The target is a mean nearest-neighbour distance of 2.738 Å with a tolerance of 0.030 Å, among 10 crystals that contain titanium. Calculations use SevenNet-0 in SevenNet 0.13.0, one candidate at a time. The mean atomic mass of each candidate is already known:

```
candidate	mean atomic mass (u)
Ti2AlO5 (Cmcm)	25.34
TiTa5Si3C3 (Cm)	89.41
TiAl8CoCu2 (P422)	37.48
TiAl2Ir (I-4m2)	73.51
TiMoN2 (R-3m)	42.96
Ti2NClF2 (Pmmm)	30.53
HfTi2CN2 (Imm2)	52.37
TiNi2B (Heusler)	44.02
Ti3InO6 (R3)	35.44
TiAuPd (Cmmm)	117.09
```

The choice follows a trend from earlier results for crystals that contain titanium: where the mean atomic mass is higher, the mean nearest-neighbour distance is mostly larger as well. We begin with TiMoN2. Its mean nearest-neighbour distance comes out as 2.095 Å. The result lies below the target. A crystal with a higher mean atomic mass comes next, TiAuPd (117.09 u), and gives 2.765 Å. The result meets the target, so this crystal ends the search.